## Dependence of the maximum zone-centre phonon frequency without LO shift of MgZn2CdS4 (P3m1) on the biaxial strain in the (0001) plane

To determine the biaxial strain in the (0001) plane at which MgZn2CdS4 (P3m1) attains a maximum zone-centre phonon frequency without LO shift of 374.0 cm⁻¹, within 0.5 cm⁻¹, a series of PBEsol calculations was carried out in VASP 6.6.1. Calculations are available only at -0.5, 0, +0.5 and +1 %, so the search is confined to these settings.

A first run at 0 % produces 380.3 cm⁻¹. This is too high, and a single run does not show in which direction to move, so a second calculation is made at -0.5 %. It gives 383.7 cm⁻¹. From the last two runs, a linear estimate puts the target at roughly +0.93 %. The closest setting that can be used is +1 %, where the value is 373.9 cm⁻¹. This lies within the tolerance, and the search ended there.

The following table gathers all of the runs described above, arranged in the order in which they were made.

```
strain (%)  max. phonon at Γ, no LO shift (cm⁻¹)
0                                          380.3
-0.5                                       383.7
1                                          373.9
```